Target mean nearest-neighbour distance of NbC (zinc blende) by varying the thickness of a film with (110) faces

At which thickness of a film with (110) faces does the mean nearest-neighbour distance of NbC (zinc blende) reach 2.027 Å, within 0.001 Å? Calculations with PET-MAD-S 1.6 in UPET answer this. No setting other than 3.4, 5.1, 6.8 and 8.6 Å can be run.

First result: 2.044 Å, at 8.6 Å. With the first run at an extreme setting and its value too high, the search can only continue to one side. 6.8 Å gives 2.030 Å. The last step went the right way but not far enough, so the next run is at 3.4 Å. It gives 2.003 Å. The target lies between the results at 3.4 Å and 6.8 Å, so the next run is at 5.1 Å. It gives 2.027 Å. This lies close enough to the target of 2.027 Å, and the search is complete after four runs.

All runs, in the order made:

```
thickness (Å)	mean nearest-neighbour distance (Å)
8.6	2.044
6.8	2.030
3.4	2.003
5.1	2.027
```